**Looking for the right mean nearest-neighbour distance among crystals that contain germanium**

Out of 16 crystals that contain germanium, which one has a mean nearest-neighbour distance of 2.5820 Å, within 0.0300 Å? We calculate mean nearest-neighbour distance one candidate at a time with PET-OMat-S in UPET 0.3.1.

What we do know up front is the mean atomic mass of every candidate:

| candidate | structure | mean atomic mass (u) |
|---|---|---|
| Co5Pd3Si2Ge2 | Pmm2 | 68 |
| Be3GeC2 | P6_3/mmc | 21 |
| Si3Ge2Sn5 | R3m | 82 |
| HfGeO4 | Pmn2_1 | 53 |
| NaGe2N3 | Cmc2_1 | 35 |
| NiPt3SiGe3 | Pm | 111 |
| Ni3Pd3SiGe2 | Pm | 74 |
| Sc2GeTe2Se2 | C2 | 82 |
| Ge2Sn3Pb | Imm2 | 118 |
| Fe4Si3Ge | R3 | 48 |
| Ge5Sn2Pb | R3m | 101 |
| GePN3 | Amm2 | 29 |
| NiIr3Si2Ge2 | Pm | 105 |
| Ti4AlGeC2 | P-6m2 | 39 |
| Ca2AuGe | Amm2 | 87 |
| LaCoNiGe2 | I-4m2 | 80 |

Looking at earlier results for crystals that contain germanium, we see that a higher mean atomic mass usually comes with a larger mean nearest-neighbour distance. That tells us where to look. Starting with Ge2Sn3Pb, the result is 2.7462 Å. Too high. Next is Ge5Sn2Pb, whose mean atomic mass is lower at 101 u, and it gives 2.6211 Å. The value being too high, the search turns to Ca2AuGe, which has a lower mean atomic mass (87 u). Its calculated value is 3.0073 Å. So Ca2AuGe took us further from the target, even though mean atomic mass said otherwise. Mean atomic mass is only a rough guide, and the search continues. Since the result is above the target, we pick Fe4Si3Ge with its lower mean atomic mass of 48 u. That gives 2.2879 Å. A straight line through the last two results puts the target at a mean atomic mass of about 64 u. The closest remaining candidate is Co5Pd3Si2Ge2, at 68 u, and it gives 2.3759 Å. Too low. Next is Si3Ge2Sn5, whose mean atomic mass is higher at 82 u, and it gives 2.5943 Å. This crystal fits, and the search ends after six runs.